At which biaxial strain in the (11-20) plane does the density of GaInBiAs (P3m1) come to 6.828 g/cm³, within 0.010 g/cm³? We answer this with LDA calculations in GPAW 26.7.0. Calculations are available only at -1, 0, +1 and +2 %.

Starting at 0 %, we obtain 6.755 g/cm³. The value so far is too low. Since stretching a crystal usually lowers its density, the next run used -1 %, which gave 6.831 g/cm³. This result lies within the tolerance, which ends the search after two runs.